This search goes through 16 crystals that contain sodium to find a transverse speed of sound of 1.45 km/s within 0.07 km/s. The calculations use PET-OMAD-S in UPET, one candidate at a time.

We list the volume per atom of the candidates in the table below. The values are taken from earlier calculations.

```
candidate           volume per atom (Å³)
NaZn3 (Cu3Au type)                 16.75
K5Na3S4 (P-43m)                    29.41
NaBe2Ge2 (P4/nmm)                  15.20
NaTlSb2S4 (C2/m)                   23.88
Na3LiBr4 (Pm-3m)                   24.72
NaYS2 (R-3m)                       22.09
Na3P (P6_3/mmc)                    23.18
KNa3I4 (Pm-3m)                     35.87
KNa2 (P6_3/mmc)                    46.68
NaGaS2 (I-42d)                     22.56
NaMgAs (P4/nmm)                    22.78
Na4Br3F (Pm-3m)                    23.62
NaZnP (P4/nmm)                     18.36
Na2LiRh3O6 (C2/m)                  10.34
NaLiH4N2 (Fdd2)                     9.14
NaLi3S2 (Pn-3m)                    17.52
```

For crystals that contain sodium, earlier results link the volume per atom to the transverse speed of sound. Those with a larger volume per atom mostly have a lower transverse speed of sound. The search makes use of this trend.

The first candidate is NaLi3S2, with a transverse speed of sound of 3.00 km/s.

The value lies above the target. The next choice is KNa3I4, with a larger volume per atom of 35.87 Å³. It gives 1.45 km/s.

The crystal therefore meets the target. No further candidates were examined.